Which biaxial strain in its plane gives ZrNCl (single layer) a mean nearest-neighbour distance of 2.302 Å, within 0.002 Å? Runs with PBEsol in VASP settle it. Calculations can be done at -2.4, -1.2, 0, +1.2 and +2.4 % and at no other setting.

At 0 % the result is 2.287 Å. So far the result is too low. Because stretching a crystal usually moves its atoms apart, the search moves to +1.2 %, which gives 2.294 Å. A straight line through the two latest runs points to about +2.6 %. The run at +2.4 %, closest to it, gives 2.301 Å. This meets the target of 2.302 Å: +2.4 % gives 2.301 Å.

The runs, in the order in which they were carried out, are as follows.

| strain (%) | mean nearest-neighbour distance (Å) |
|---|---|
| 0 | 2.287 |
| 1.2 | 2.294 |
| 2.4 | 2.301 |